Which biaxial strain in the (010) plane gives Pb4Te2SeS (Pmm2) a band gap of 0.172 eV within 0.009 eV? Runs with PBEsol in Quantum ESPRESSO answer this. Runs are possible only at -0.8, 0, +0.8 and +1.6 %.

Run 1 at −0.8 %: 0.151 eV.

0 % is tried next, as the first run, made at the outermost setting, came out too low and left settings on one side only. Result: 0.195 eV.

The available settings cannot reach 0.172 eV within tolerance. It falls between the results for the neighbours −0.8 % and 0 %, of which −0.8 % is nearer at 0.151 eV. Linear interpolation suggests a setting of about −0.42 %.